**Search for a given mean nearest-neighbour distance among crystals that contain calcium**

Which of 12 crystals that contain calcium has a mean nearest-neighbour distance of 3.888 Å, within 0.070 Å? Candidates are calculated one after another with PBE in the unnamed code.

Below, the candidates appear with their mean atomic mass, which is known in advance.

| candidate | structure | mean atomic mass (u) |
|---|---|---|
| CaLaSn | P6_3/mmc | 99.23 |
| CaEu | WC type | 96.02 |
| BaSr2Ca15 | C2/m | 50.76 |
| Sr3CaSi8 | R32 | 43.97 |
| CaLaTi2O6 | Fm-3m | 37.07 |
| Rb5Ca2As3 | I4/mmm | 73.23 |
| BaCa4Si3 | P4/mmm | 47.74 |
| CaY6Au | P-6m2 | 96.31 |
| Ca2ZrSnO6 | I4/m | 38.61 |
| SrCaZr2O6 | Cmmm | 40.61 |
| CaCrO4 | I4_1/amd | 26.01 |
| CaMnO2 | I4_1/amd | 31.75 |

The choice is guided by earlier results for crystals that contain calcium: those with a higher mean atomic mass mostly have a larger mean nearest-neighbour distance. For Rb5Ca2As3, the first candidate, the calculation gives 3.416 Å. With the result too low, CaEu is chosen for its higher mean atomic mass of 96.02 u. It returns 3.885 Å. That value meets the target of 3.888 Å, so this crystal is the one looked for.